# Finding the pressure at which LaS (rock salt) reaches a target lattice parameter a

At what pressure is the lattice parameter a of LaS (rock salt) equal to 5.8493 Å, within 0.0020 Å? We answer with rSCAN runs in GPAW. The available settings are limited to 0, 0.5, 1 and 1.5 GPa.

We begin at 0 GPa and obtain 5.8839 Å. Because pressure usually shortens the lattice parameters, a result that is too high calls for 0.5 GPa next. It gives 5.8725 Å.

The last two runs, joined by a straight line, meet the target at about 1.52 GPa. At 1.5 GPa, the nearest setting, the result is 5.8505 Å. This is within the tolerance, and the search stops here, after three runs.

The table below collects each run in turn, from first to last.

| pressure (GPa) | a (Å) |
|---|---|
| 0 | 5.8839 |
| 0.5 | 5.8725 |
| 1.5 | 5.8505 |